Sought is a crystal among 12 crystals that contain indium whose Young's modulus is 220 GPa (within 7 GPa). Candidates are calculated one after the other with PET-OMat-S, using UPET 0.3.1.

The mean nearest-neighbour distance of each candidate, known from earlier calculations, is listed in the table below.

| candidate | structure | mean nearest-neighbour distance (Å) |
|---|---|---|
| BaSrIn4P4 | P-3m1 | 2.767 |
| GaIn4Sb3P2 | R3m | 2.652 |
| AlIn2As3 | I-4m2 | 2.587 |
| Ga3In2Sb5 | R3m | 2.728 |
| Ga3InSbP3 | Pmm2 | 2.458 |
| Ga3InSb2As2 | Amm2 | 2.591 |
| AlIn6Sb5As2 | R3m | 2.743 |
| YInN2 | C2/m | 2.371 |
| AlIn5As6 | Pmm2 | 2.611 |
| LuInCuAu | F-43m | 2.918 |
| Sc4Al2InN7 | R3m | 2.193 |
| Cs3K9In2As6 | Pm | 3.149 |

Previous calculations on crystals that contain indium mostly show a lower Young's modulus for those with a larger mean nearest-neighbour distance. The search was guided accordingly. First, Ga3InSbP3 is tried, giving 86 GPa. Since the value is too low, a smaller mean nearest-neighbour distance is looked for. Sc4Al2InN7 (2.193 Å) is chosen and gives 300 GPa. Following a straight line through the last two results, a mean nearest-neighbour distance of about 2.292 Å should fit. YInN2, with 2.371 Å, is the nearest remaining and gives 223 GPa. The target of 220 GPa is met within the tolerance, so this crystal is the one that was looked for.